Which of 11 crystals that contain magnesium has a volume per atom of 16.647 Å³, within 0.500 Å³? The volume per atom is calculated with PBE in VASP 6.6.1, one candidate at a time. The table lists the known mean atomic mass of every candidate.

```
candidate,structure,mean atomic mass (u)
Mg2Ni4Ag6B,Fd-3m,72
Mg2AgPd,P4/mmm,66
BaMgBi2Sb2,Cm,137
MgZn3O4,Pm-3m,36
Mg2BeAsP,P3m1,33
ErTm2Mg4Ni4,Immm,76
MgCu3S4,P4mm,43
Mg5ZnO6,P31m,24
Mg3SnPb2Se6,C2/m,90
MgScAg2,Heusler,71
MgCd7O8,R3m,59
```

Earlier results for crystals that contain magnesium show that those with a higher mean atomic mass mostly have a larger volume per atom. This guides the choice.

1. The first candidate is MgScAg2, with a volume per atom of 19.336 Å³.
2. This is more than the target, which points toward a lower mean atomic mass. MgCd7O8, with 59 u, gives 16.483 Å³.

The search therefore ends here with the crystal sought.